Adjusting the share of In replaced by Ga to reach a set lattice parameter c in ScInN2 (P2/m)

The aim was to find the share of In replaced by Ga for which ScInN2 (P2/m) has a lattice parameter c of 7.8387 Å, to a tolerance of 0.0200 Å. Calculations were carried out with PBEsol in ABINIT 10.8.3. Runs are available at 0, 33.3, 66.7 and 100 % and at no other settings.

The first calculation, at 0 %, gave 7.9294 Å. An extreme setting was used for the first run, and its value exceeded the target. The remaining candidates therefore all lay to one side of it. Moving to 33.3 % gave 7.8267 Å. With this value inside the tolerance, the search was concluded.